# Finding the share of Ge replaced by Si that gives Pd2Ge (P-62m) a target mean nearest-neighbour distance

The task is to find the share of Ge replaced by Si that gives Pd2Ge (P-62m) a mean nearest-neighbour distance of 2.4852 Å, to within 0.0030 Å. The runs use PET-OMAD-S in UPET. Calculations are available only at the following settings: 0, 33.3, 66.7 and 100 %.

We start at 0 % and obtain 2.5217 Å.

Starting at an extreme setting gave a value above the target. The remaining candidates therefore all lie on one side, and 33.3 % is tried next. The result is 2.4836 Å.

This lies within the tolerance of the target, so the search ends after two runs.

An interpolation between the runs gives about 31.9 % for exactly 2.4852 Å.